Calculations with VASP, using r2SCAN+D3(BJ), are performed candidate by candidate in order to find which of 9 crystals that contain selenium has a minimum optical phonon frequency of 151.9 cm⁻¹, within 5.0 cm⁻¹. From earlier work, the bulk modulus is available for each of the candidates, and is collected in the following table.

```
candidate,structure,bulk modulus (GPa)
SiSe2,CdI2 type,40.9
Sb4Se3,R-3m,36.1
In2TeSe,P6_3mc,23.8
Sb4TeSe5,Cm,33.0
MoSe2,P6_3/mmc,52.2
ZrSe2,CdI2 type,34.6
Al2TeSe,P6_3mc,27.5
GeSeS,P3m1,40.1
TiSe2,CdI2 type,37.9
```

The choice is guided by earlier results for crystals that contain selenium, in which the minimum optical phonon frequency is mostly higher where the bulk modulus is higher.

The first candidate is TiSe2, whose minimum optical phonon frequency comes out at 145.7 cm⁻¹.

The next candidate, GeSeS, has a higher bulk modulus, namely 40.1 GPa, since the last result was too low. Its value is 151.7 cm⁻¹.

The target of 151.9 cm⁻¹ is matched to within the tolerance, and the search among the crystals stops here.